## Progress on adjusting biaxial strain in the (001) plane to bring the density of Fe2Co3Cu3 (P4mm) to a target value

Using PBE in VASP, we search for the biaxial strain in the (001) plane that brings the density of Fe2Co3Cu3 (P4mm) to 8.570 g/cm³, accepting any result within 0.010 g/cm³. Only the settings 0, +1.2, +2.4 and +3.6 % are available for runs.

The search begins at +1.2 %, with a result of 8.551 g/cm³. Our current value was too low. Physics helps here: stretching a crystal usually lowers its density. That fixes the side of the next setting, 0 %, and the run there gave 8.604 g/cm³. We stopped here with no setting inside the tolerance. The results for 0 % and +1.2 %, two neighbouring settings, lie on either side of 8.570 g/cm³. The closest is +1.2 % with 8.551 g/cm³, and a straight line between the two points reaches the target near +0.8 %.